Finding the share of S replaced by Se at which NaInS2 (R-3m) reaches a target density

The aim is the share of S replaced by Se that brings the density of NaInS2 (R-3m) to 5.11 g/cm³, within 0.06 g/cm³. Calculations with PET-OMAD-S in UPET answer this. Calculations are available only at 0, 25, 75 and 100 %.

At 0 %, the first run yields 4.04 g/cm³.

With the first run at an end of the range and its value too low, the remaining candidates all lie on one side. 75 % comes next and yields 4.91 g/cm³.

A straight line through the last two runs reaches the target at about 92 %. The nearest available setting, 100 %, gives 5.15 g/cm³.

This meets the target within tolerance, which ends the search.